Band gap of WMo3S8 (Imm2) as a function of biaxial strain in the (010) plane

Question: at which biaxial strain in the (010) plane does the band gap of WMo3S8 (Imm2) reach 0.929 eV, within 0.020 eV? Calculations with rev-vdW-DF2 in Quantum ESPRESSO 7.5 answer it. The calculations can be done at -2, -1, 0, +1 and +2 % and at no other setting.

At +1 %, the first run gives 0.818 eV.

A second run is needed to find the direction, since the value is too low. At -1 % it gives 0.901 eV.

A straight line through the last two runs reaches the target at about -1.7 %. The nearest available setting is -2 %. It gives 0.942 eV.

The tolerance is met. The search stops here.